Among 10 point defects in crystals that contain aluminium, we look for one with a maximum gap near the Fermi level of 1.0 eV, within 0.1 eV. The maximum gap near the Fermi level is calculated for one candidate at a time with r2SCAN in the unnamed plane-wave code.

Earlier calculations already provide the distance to the site's neighbours of each candidate, as listed below.

```
candidate,crystal structure,defect,mean distance to neighbours (Å)
SrAl4O7,C2/c,"Cd-doped, cell of 48 atoms",2.15
AlCdBiTe,R3m,"Br-doped, cell of 28 atoms",2.94
AlGa2Sb3,C222_1,25% Mg,2.77
AlAgSnTe4,I-4,"Si-doped, cell of 35 atoms",2.54
AlInB2P4,Amm2,"Sn-doped, cell of 32 atoms",2.48
Al3Ga4Sb7,R3m,"Si-doped, cell of 42 atoms",2.65
AlN,zinc blende,"P-doped, cell of 54 atoms",2.17
AlGa3P4,P-43m,"Ni-doped, cell of 32 atoms",2.27
AlIn3N4,P-43m,"Cd-doped, cell of 32 atoms",2.24
AlGa5N6,Cm,"Si-doped, cell of 48 atoms",1.78
```

Earlier results for point defects in crystals that contain aluminium show that those with a larger distance to the site's neighbours mostly have a smaller maximum gap near the Fermi level. This trend guides the choice among the candidates.

1. The first candidate is Sn-doped AlInB2P4, whose maximum gap near the Fermi level comes out at 0.5 eV.
2. The last result lies below the target, which calls for a smaller distance to the site's neighbours. The candidate Ni-doped AlGa3P4, at 2.27 Å, yields 1.1 eV.

The target of 1.0 eV has now been reached closely enough, and this crystal ends the search after two runs.